The share of In replaced by Sc at which InCuO2 (R-3m) attains a given volume per atom

For InCuO2 (R-3m), the aim is a volume per atom of 13.6 Å³, within 0.1 Å³, by adjusting the share of In replaced by Sc. Each run is calculated with MACE-MPA-0 in MACE. Calculations are available only at 0, 33.3, 66.7 and 100 %.

The initial run at 33.3 % yields 14.0 Å³.
The value exceeds the target, and the way to go is not yet known. A run at 100 % gives 13.1 Å³.
A straight line through the last two runs reaches the target at about 63 %. The nearest available setting, 66.7 %, gives 13.6 Å³.
With this value inside the tolerance, no further runs are needed.

Each run described above appears in the table below, in the order carried out.

| share replaced (%) | volume per atom (Å³) |
|---|---|
| 33.3 | 14.0 |
| 100 | 13.1 |
| 66.7 | 13.6 |